### Finding the biaxial strain in the (001) plane that gives TaFeS4 (Cmmm) a chosen density

Let's find the biaxial strain in the (001) plane at which the density of TaFeS4 (Cmmm) hits 5.560 g/cm³, within 0.006 g/cm³. We use GPAW 26.7.0 with PBE for each run. The settings we can run are -0.5, 0, +0.5 and +1 %, and those are the only ones available to us.

A first run at 0 % gives 5.524 g/cm³.

The value so far is too low. We know that stretching a crystal usually lowers its density, so the next setting should be on the side this points to. That is -0.5 %, and it gives 5.564 g/cm³. This is close enough to 5.560 g/cm³, and we can stop after two runs.